Tuning the lattice parameter c of ReMo3Se3S5 (Pm) by share of Se replaced by Te

At which share of Se replaced by Te does the lattice parameter c of ReMo3Se3S5 (Pm) equal 12.71 Å, within 0.02 Å? The question is answered by rev-vdW-DF2 calculations in VASP 6.6.1. Results may be obtained at 0, 33.3, 66.7 and 100 %, but not at intermediate or other settings.

The initial run is made at 100 % and gives 13.05 Å.

At the limit of the range the value obtained was higher than required. The search therefore moves inward to 33.3 %, for which the calculation gives 12.72 Å. This satisfies the tolerance. In total the search comprised two runs.